Among 12 crystals that contain fluorine, one with a formation energy of -3.210 eV/atom, within 0.100 eV/atom, is sought. Calculations use PBEsol in ABINIT, one candidate per run.

For each candidate, volume per atom is already available from earlier calculations:

| candidate | structure | volume per atom (Å³) |
|---|---|---|
| Ag2BrF | P4/mmm | 18.96 |
| LiF | zinc blende | 10.08 |
| RbWN2F | P4/mmm | 13.44 |
| KSnF3 | cubic perovskite | 20.13 |
| Rb2HgF4 | I4/mmm | 20.49 |
| LiNbF6 | R-3 | 15.01 |
| NaF | rock salt | 12.39 |
| Li2LuYF8 | I-4 | 11.61 |
| Cs2BrF | P4/mmm | 38.95 |
| CsPbF3 | cubic perovskite | 22.35 |
| Sr2YTaF12 | C222 | 13.93 |
| Na2BrF | P4/mmm | 20.58 |

Among crystals that contain fluorine, volume per atom and formation energy mostly rise together in earlier results: a larger volume per atom goes with a higher formation energy. The search uses this.

Starting with Li2LuYF8, the calculated formation energy is -3.799 eV/atom. To raise the value, a crystal with a larger volume per atom is taken: LiNbF6, at 15.01 Å³. Its result is -3.155 eV/atom. This crystal meets the target of -3.210 eV/atom within tolerance. The search ends after two runs.